The aim of this part was to find the biaxial strain in the (11-20) plane at which the volume per atom of BaGaGeH (P3m1) reached 22.153 Å³, within 0.080 Å³. To answer this, calculations were run with PBE in VASP. We were able to run the calculations at 0, +1.5, +3 and +4.5 % and at no other settings.

At 0 %, the first calculation gave 21.666 Å³. At this point the value was too low. From physics, stretching a crystal usually gives it more volume. Following this, +1.5 % was run next and gave 22.188 Å³. This met the target of 22.153 Å³ within the tolerance, so the search was complete.